**Adjusting pressure to reach a target density in Ti5Nb2C3N4 (R3m)**

For Ti5Nb2C3N4 (R3m), the pressure is varied until the density comes to 6.304 g/cm³ within 0.020 g/cm³, with each run calculated by SevenNet-0 in SevenNet. For now, the runs are limited to the settings 0, 4, 8 and 16 GPa.

A first run at 0 GPa comes out at 5.993 g/cm³. At present the value is too low. Physics tells us that pressure raises the density, so 8 GPa comes next. Its result is 6.157 g/cm³. A straight line through the last two runs reaches the target at about 15.2 GPa. The nearest available setting is 16 GPa, which gives 6.310 g/cm³. This lies within the tolerance, so the search ends here.